At which biaxial strain in the (001) plane does the maximum zone-centre phonon frequency without LO shift of Li5GaTeN2 (P4/mmm) reach 761.88 cm⁻¹, within 0.70 cm⁻¹? Calculations with PBE in SIESTA 5.4.2 answer this question. Calculations can only be run at -1, -0.5, 0, +0.5 and +1 %.

The first run, at 0 %, gives 770.35 cm⁻¹. The result exceeds the target. To find which way to move, a second run is made at −0.5 %, with 766.82 cm⁻¹. The last two runs, joined by a straight line, point to about −1.20 %. Taking the nearest setting, −1 %, gives 762.16 cm⁻¹. That is close enough to 761.88 cm⁻¹, so the search stops after three runs.